I want the biaxial strain in the (001) plane that brings the in-plane stress of SrSnO3 (I4/mcm) to 3.644 GPa, within 0.800 GPa, and I find it through N12 calculations in VASP. Only the following settings can be used for a run: -3, -1.5, +1.5 and +3 %.

I start at -3 %, which gives -9.388 GPa. At this point the result was too low. It is known that more stretching needs more tensile stress, so the next run used +1.5 % and gave 3.959 GPa. That is within the tolerance, so the search stops here. By interpolation between runs, the setting for exactly 3.644 GPa is about +1.39 %.